The question here is at which biaxial strain in the (001) plane the density of PtSb2 (Pa-3) reaches 10.73 g/cm³, within 0.02 g/cm³. We answer it with rev-vdW-DF2 calculations in VASP. You can choose from -2.25, -1.5, -0.75 and 0 %. Other settings cannot be run.

We start at 0 % and get 10.50 g/cm³.

We know that stretching a crystal usually lowers its density. With the current value too low, the workflow steps to -0.75 % and obtains 10.62 g/cm³.

A linear estimate from the last two runs suggests -1.44 %. The nearest setting on offer is -1.5 %, and it gives 10.74 g/cm³.

The result falls within the tolerance, which completes the search.